A target volume per atom of 29.90 Å³, with a tolerance of 0.06 Å³, is set for MgTe2 (Pa-3). The required biaxial strain in the (111) plane is located by calculations with PBE in VASP. The available settings are limited to -1.5, -0.75, 0, +0.75 and +1.5 %.

The first run, at +0.75 %, gives 30.20 Å³. Because stretching a crystal usually gives it more volume, and the value so far is too high, the search was moved to 0 %. A value of 29.89 Å³ was found. This is within the tolerance, and the search ends after two runs. An interpolation between the runs gives about +0.024 % for exactly 29.90 Å³.